Which of 13 crystals of four elements has a band gap of 1.8 eV, within 0.1 eV? The band gap is calculated with PBEsol in CP2K 2026.2, one candidate at a time. The table lists the mean nearest-neighbour distance of each candidate from earlier calculations.

| candidate | structure | mean nearest-neighbour distance (Å) |
|---|---|---|
| WMoTeO9 | P3m1 | 1.892 |
| TaNbMo2P4 | P3m1 | 2.481 |
| CdPbSeS | R3m | 2.835 |
| Hf2SiPbO8 | P2 | 1.915 |
| ZrHfPb2O6 | P4mm | 2.155 |
| Ba2HfNbO6 | P4/mmm | 2.228 |
| Cu2SnPbTe4 | I-4 | 2.679 |
| Al2GaSbAs2 | Cm | 2.510 |
| TaNb2VO10 | Amm2 | 1.815 |
| LaLuGa2O6 | P4/mmm | 2.066 |
| MnAl2ReSn2 | P-4m2 | 2.665 |
| La3GeN3O2 | Fmm2 | 2.150 |
| In2BiSbTe4 | C2/m | 3.158 |

Earlier results for crystals of four elements show that those with a larger mean nearest-neighbour distance mostly have a smaller band gap. This trend guided the choice of candidates. The search starts with TaNbMo2P4, which gives 0.0 eV. The result falls short of the target. TaNb2VO10, whose mean nearest-neighbour distance is smaller at 1.815 Å, follows and gives 1.8 eV. The crystal matches the target of 1.8 eV. The search ends after two runs.